**A target band gap among films that contain gallium**

Task: among 10 films that contain gallium, find one whose band gap is 0.902 eV, within 0.070 eV. The band gap comes from PBE calculations in the unnamed code, done one at a time.

Earlier calculations give the mean nearest-neighbour distance for each candidate, as listed below.

```
candidate        crystal structure                    film  mean nearest-neighbour distance (Å)
Ga2SbP(11-20)                  R3m                   8.3 Å                                2.448
Mn2AlGa(110)                  Pmmm                  13.0 Å                                2.619
SrZrGa2Ag2(100)               Imm2                   6.4 Å                                2.750
GaIn4As5(100)                 Imm2                   8.6 Å                                2.588
Ga2InAu2(0001)            P6_3/mmc                  19.7 Å                                2.677
GaInAsN(11-20)                 R3m                   3.7 Å                                2.111
Ga3CoPt2(001)                    –  8 Å, Co at the surface                                2.459
LaGa2Ni(100)                  Cmmm                  10.7 Å                                2.614
GaP(110)               zinc blende                   3.9 Å                                2.305
AlGaTeO6(100)              P-42_1m                   4.6 Å                                1.822
```

Among films that contain gallium, a larger mean nearest-neighbour distance mostly goes with a smaller band gap, according to earlier results. The search uses this as a guide.

The search starts with GaInAsN(11-20), which gives 1.242 eV. That is too high, so the next candidate has a larger mean nearest-neighbour distance: GaP(110), with 2.305 Å. It gives 1.910 eV. Contrary to the rule of thumb, GaP(110) takes the value away from the target. So the mean nearest-neighbour distance does not settle everything. The search proceeds. Since the value is too high, Ga2InAu2(0001) is chosen next for its larger mean nearest-neighbour distance, 2.677 Å. It gives 0.000 eV. Joining the last two results by a straight line suggests a mean nearest-neighbour distance of about 2.501 Å. Ga3CoPt2(001), at 2.459 Å, is the nearest remaining candidate and gives 0.000 eV. Since the value is too low, Ga2SbP(11-20) is chosen next for its smaller mean nearest-neighbour distance, 2.448 Å. It gives 0.932 eV. This crystal is the one that was looked for, and the search ends after five runs.